Which of 11 crystals of space group I-42m reaches a formation energy of -3.1790 eV/atom, within 0.1000 eV/atom? We answer by computing candidates in turn with PBEsol in Quantum ESPRESSO 7.5.

The table below lists the known mean atomic mass of each candidate.

```
candidate    mean atomic mass (u)
Cu2HgI4                     119.3
KScZr2O6                     36.2
SrCaPb2Se6                  101.6
Li3BiO4                      36.7
SrCaPb2O6                    63.8
ZrHf2TiS8                    62.7
SrCaPb2S6                    73.4
Rb3TaO8                      47.1
ZrHf3O8                      62.9
SrHfAl2O6                    41.6
La4FeRu3Si4                  85.6
```

In earlier results for crystals of space group I-42m, a higher mean atomic mass usually accompanies a higher formation energy. Candidates are chosen with this in mind.

The first candidate is SrCaPb2O6. Its formation energy comes out as -1.7580 eV/atom.

The result is too high. We therefore pick a crystal with a lower mean atomic mass: KScZr2O6, at 36.2 u. It gives -3.1317 eV/atom.

This crystal is therefore the one sought, and the search ends.